The goal is a maximum atomic spin moment of 1.792 μB, within 0.020 μB, for Mn2AsP (Pmn2_1), and the setting we vary is the biaxial strain in the (001) plane. All runs use PBE in SIESTA. These calculations start from structures that had already been relaxed with PBEsol. Only the settings -3, -1.5, 0, +1.5 and +3 % are available for runs, so the search is limited to these.

Starting from 0 %, the result is 1.688 μB. The value is too low, and one run cannot show which direction helps, so we add a run at -1.5 %, giving 1.610 μB.

Drawing a straight line through the last two results puts the target near +2.0 %, so we run at +1.5 %, the closest setting available, and get 1.784 μB. That is close enough to the target of 1.792 μB, and no further runs are needed.